### Finding the share of Se replaced by S that gives AgBiSe2 (R-3m) a chosen density

For AgBiSe2 (R-3m), the density depends on the share of Se replaced by S. The search seeks a density of 7.71 g/cm³, within 0.04 g/cm³. The calculations use UPET 0.3.1 with PET-OMat-S. Calculations are available only at 0, 12.5, 75 and 100 %.

The search starts at 100 %. This gives 7.01 g/cm³. A result that is too low at an extreme setting leaves settings on one side only. The search therefore continued with 75 %. This run gave 7.20 g/cm³. A linear estimate from the last two runs puts the target near 8 %. The closest setting is 12.5 %, which gives 7.71 g/cm³. The result lies within the tolerance. No further runs were needed.